The density of states near the Fermi level of TaWN2 (P3m1) is to be brought to 0.68 states/eV per atom, within 0.01 states/eV per atom, by adjusting the biaxial strain in the (0001) plane. All runs use LDA in SIESTA 5.4.2. The structures used here are those obtained from an earlier relaxation with PBE. Results can be obtained at 0, +1.5, +3 and +4.5 %. Intermediate or additional settings are not available.

Starting at +3 %, the value obtained is 0.65 states/eV per atom. A second run is needed to find the direction, the first value being too low. It is made at +4.5 % and gives 0.61 states/eV per atom.

A straight line through the last two runs reaches the target at about +1.9 %. The nearest available setting, +1.5 %, gives 0.70 states/eV per atom. No available setting meets the tolerance. The target of 0.68 states/eV per atom lies between the results for +1.5 % and +3 %, which are neighbouring settings, yet neither result is close enough. The nearest is +1.5 %, with 0.70 states/eV per atom. Linear interpolation between the two results reaches the target at about +2.1 %.